We want the pressure that brings the Fermi velocity of Ta (bcc) to 6.3 ×10⁵ m/s. A deviation of up to 0.1 ×10⁵ m/s is accepted. The runs use PBEsol, in Elk 10.4.9. The calculations used structures already relaxed with a different method, PBE. Bear in mind that the runs are limited to 0, 5, 10 and 20 GPa.

Run one, at 0 GPa, returns 5.9 ×10⁵ m/s. The first setting was the outermost one available. Its value was too low. So the remaining choices all lie on one side. We try 5 GPa next and obtain 6.1 ×10⁵ m/s. From the last two runs, a linear estimate gives roughly 10.0 GPa. The closest setting we can use is 10 GPa. There the value is 6.3 ×10⁵ m/s. That is close enough to 6.3 ×10⁵ m/s. The search stops after three runs.